The task is to find, among 13 crystals that contain indium, one with an effective electron mass of 1.00 mₑ (within 0.04 mₑ). Candidates are calculated one by one using PBEsol in VASP. We have the band gap for all candidates from earlier calculations. They are listed here.

```
candidate        structure  band gap (eV)
YAl4In3O12              R3            2.8
Zn3In2Si3N8             Pm            0.7
GaIn3P4                R3m            0.5
NaInICl             P4/mmm            0.8
Y2ScAlInN5            Imm2            0.8
Cs3RbLi2In2Cl12        R3m            3.3
Ca2In2O5              C2/c            1.0
Al3InAs4             P-43m            1.3
LiInAg6S4             I222            1.1
LaIn4Bi3O12             Pm            2.7
InCu2BS4               I-4            1.2
AlGaIn2Se6              P1            0.8
In6AsP5              P-4m2            0.4
```

In earlier results for crystals that contain indium, the effective electron mass was mostly larger where the band gap was larger. This helps decide which candidate to try.

For Zn3In2Si3N8, the first candidate, the calculation gives 0.22 mₑ. That is below the target. A crystal with a larger band gap should help, so LaIn4Bi3O12 (2.7 eV) is next, giving 0.97 mₑ. This crystal meets the target, and we stop.